A crystal of specified volume per atom from crystals of space group Pm that contain nitrogen

Target: a volume per atom of 14.326 Å³ within 0.400 Å³, among 9 crystals of space group Pm that contain nitrogen. Each candidate is calculated in turn with AM05 in SIESTA. Each candidate's mean atomic mass is known beforehand and listed below.

```
candidate    mean atomic mass (u)
Hf3SiGe2N8                  58.63
Na2PNO6                     18.70
HfSiGe3SnN8                 46.80
Rb2PNO6                     31.19
AlGa3In4N8                  50.47
Nb2W3C2N3                   80.34
Ta2W3C2N3                   97.95
SiGe3Sn2N8                  42.53
Rb2S3N2O3                   34.31
```

In earlier results for crystals of space group Pm that contain nitrogen, the volume per atom is mostly smaller where the mean atomic mass is higher. Candidates are chosen accordingly.

For Rb2S3N2O3, the first candidate, the volume per atom is 23.182 Å³. This is too high, so a crystal with a higher mean atomic mass comes next: Nb2W3C2N3, with 80.34 u. It gives 10.391 Å³. The last two results, joined by a straight line, reach the target at a mean atomic mass of about 66.18 u. Of the remaining crystals, Hf3SiGe2N8 with 58.63 u is closest. It gives 14.171 Å³. The value falls inside the tolerance, so the search stops with this crystal.